**Finding the strain along [0001] under uniaxial stress at which AlGaAsN (R3m) reaches a target mean nearest-neighbour distance**

The aim is to find the strain along [0001] under uniaxial stress at which AlGaAsN (R3m) has a mean nearest-neighbour distance of 2.0804 Å, within 0.0004 Å. Each run is a PET-MAD-S 1.6 calculation in UPET 0.3.1. The available settings are -1, -0.5, 0, +0.5 and +1 %, and runs at any other setting are not possible.

At 0 %, the result is 2.0822 Å.

Because stretching a crystal usually moves its atoms apart, a value that is too high calls for a move toward -1 %. That run gives 2.0780 Å.

A straight line through the last two runs reaches the target at about -0.43 %. The nearest available setting is -0.5 %, which gives 2.0802 Å.

This is within the tolerance, and the search ends after three runs.

The runs are summarized below in the order in which they were performed.

| strain (%) | mean nearest-neighbour distance (Å) |
|---|---|
| 0 | 2.0822 |
| -1 | 2.0780 |
| -0.5 | 2.0802 |